At which biaxial strain in the (010) plane does the volume per atom of Ag2PdO2 (Immm) reach 13.09 Å³, to within 0.03 Å³? Calculations with r2SCAN+rVV10 in VASP answer this. Calculations are limited to -2, -1, 0, +1 and +2 %.

The first run, at 0 %, gives 13.41 Å³. The value so far is too high. Since stretching a crystal usually gives it more volume, the next setting is -2 %, on the side this points to. It gives 13.09 Å³. The result is within the tolerance. The search is complete after two runs.